To find the biaxial strain in the (001) plane at which the mean nearest-neighbour distance of NbO2 (C2/m) comes to 1.945 Å, give or take 0.001 Å, I did a series of WC runs in SIESTA 5.4.2. The only settings available for runs are 0, +0.75, +1.5 and +2.25 %.

I began with 0 % and got 1.934 Å.

The result so far is too low. Since stretching a crystal usually moves its atoms apart, I moved to +1.5 %, which gives 1.953 Å.

From a linear estimate over the last two runs, the target should be near +0.87 %. The nearest setting I can use is +0.75 %: 1.944 Å.

The target of 1.945 Å is met within the tolerance, and the search stops.